# A search among crystals that contain palladium for a prescribed mean nearest-neighbour distance

Objective: one of 12 crystals that contain palladium with a mean nearest-neighbour distance of 2.8723 Å, to within 0.0100 Å. Method: RPBE in VASP 6.6.1, one candidate per run.

For guidance, the already known mean atomic mass of the candidates is tabulated below.

| candidate | structure | mean atomic mass (u) |
|---|---|---|
| TiPdRuSi6 | P3m1 | 47.1 |
| Cu6PdPt | Fm-3m | 85.3 |
| Pd3Sn | Cu3Au type | 109.5 |
| PdIrRuSi6 | P3m1 | 63.1 |
| NiPdRuSi6 | P3m1 | 48.3 |
| Fe2Co3Pd3 | P-4m2 | 76.0 |
| NiAg2Pd | Pmmm | 95.2 |
| Ni2PdSi4Ge | Pm | 51.1 |
| PdWSi | half-Heusler | 106.1 |
| AlPd | CsCl type | 66.7 |
| CuPdSn2 | Pnnm | 101.8 |
| Pd2SiGe | Pmn2_1 | 78.4 |

For crystals that contain palladium, a larger mean nearest-neighbour distance is mostly found together with a higher mean atomic mass, according to earlier results. Candidates are chosen accordingly.

The first candidate, Ni2PdSi4Ge, gives a mean nearest-neighbour distance of 2.3631 Å. The result is too low. Next is a crystal with a higher mean atomic mass: Pd3Sn, with 109.5 u. It gives 2.8788 Å. This is the crystal that was sought, and the search ends.